Screening crystals of space group I4/mmm for a target maximum zone-centre phonon frequency without LO shift

This search goes through 15 crystals of space group I4/mmm, one at a time, until one shows a maximum zone-centre phonon frequency without LO shift of 465.89 cm⁻¹ within 20.00 cm⁻¹. Method: PBEsol in the unnamed code.

Known mean nearest-neighbour distance of the candidates, taken from earlier calculations:

| candidate | mean nearest-neighbour distance (Å) |
|---|---|
| V7Fe | 2.5140 |
| AgPd3 | 2.7563 |
| NbGe2 | 2.7534 |
| Mn2Al | 2.3933 |
| YAg2P2 | 2.5905 |
| ThPt2Ge2 | 2.6426 |
| BaMn2Si2 | 2.5680 |
| V8Cr | 2.5246 |
| Th2SbN2 | 2.5760 |
| Nb8Ru | 2.7721 |
| Ti2VCN2 | 2.0692 |
| Cd4Bi2O | 2.5017 |
| MgPb2Te2Se | 2.8721 |
| FeNi2 | 2.4628 |
| HfTa3C4 | 2.2333 |

The choice follows earlier results for crystals of space group I4/mmm: those with a larger mean nearest-neighbour distance mostly have a lower maximum zone-centre phonon frequency without LO shift.

The first candidate is AgPd3. Its maximum zone-centre phonon frequency without LO shift comes out as 216.80 cm⁻¹. To raise the result, the next crystal has a smaller mean nearest-neighbour distance: Mn2Al, at 2.3933 Å. Its calculation gives 392.68 cm⁻¹. Following a straight line through the last two results, a mean nearest-neighbour distance of about 2.2422 Å should fit. HfTa3C4, with 2.2333 Å, is the nearest remaining and gives 652.24 cm⁻¹. Ending the search here. From the results so far and the guiding rule, the wanted crystal should have its mean nearest-neighbour distance between 2.2333 Å and 2.3933 Å. No candidate left untried falls between these values. Closest so far: Mn2Al at 392.68 cm⁻¹.